# Screening crystals of four elements by their formation energy

The task is to find, among 13 crystals of four elements, a crystal whose formation energy is −2.37 eV/atom, allowing a deviation of 0.10 eV/atom. We calculate the candidates one after another with MACE-MPA-0 in MACE 0.3.16. To guide the search we use the mean atomic mass, which is known for each candidate and shown in the following table.

```
candidate   structure  mean atomic mass (u)
LaYRu6Sn4      P6/mmm                   109
AlGa2Cu3O6       C2/m                    38
SrAu2SnO4       P-3m1                    83
Ga5Sb2AsN2         C2                    70
GaInSbN          P3m1                    80
Al2GaInSb4         Cm                    91
BaSrNbO4         I4mm                    55
Al2Ga2P3N          Cm                    38
TaW2Si4Ge2         Cm                    90
Al2GaInO6          Pm                    33
CaLi4CdSn2       R-3m                    52
BaHfSi3O9       P-6c2                    39
AlGa4InN6        P3m1                    42
```

Earlier results for crystals of four elements show that those with a higher mean atomic mass mostly have a higher formation energy. We use this trend to guide our choice.

To begin with, we calculate CaLi4CdSn2 and find a formation energy of −0.40 eV/atom. This is too high, so we next choose a crystal with a lower mean atomic mass: Al2GaInO6, whose mean atomic mass is 33 u. It gives −2.42 eV/atom. This crystal therefore meets the target of −2.37 eV/atom, and the search is complete. It took two runs.